The target is an electronic permittivity of 6.66, within 0.09. The candidates are 10 crystals of space group R3. Each is calculated in turn with PBEsol in the unnamed code.

The minimum direct gaps below are taken from earlier calculations, one per candidate.

| candidate | minimum direct gap (eV) |
|---|---|
| GaIn3O6 | 1.4 |
| LiTa2AgO6 | 2.3 |
| La2MgHfO6 | 4.5 |
| Sc2AlInO6 | 3.8 |
| SiBPN4 | 4.5 |
| AlGa5N6 | 2.2 |
| HfTiZn2O6 | 3.2 |
| NaTi2BiO6 | 2.8 |
| Si13Ge | 1.3 |
| NaZr2BiO6 | 3.3 |

We limit the rule to crystals of space group R3. For these, earlier results show that a larger minimum direct gap mostly means a lower electronic permittivity. The next candidate is chosen accordingly.

The first calculation is for Sc2AlInO6. It yields 4.49.

The value is too low. We choose NaTi2BiO6, whose minimum direct gap is smaller, at 2.8 eV. It returns 6.67.

The result meets 6.66. So this crystal is the answer.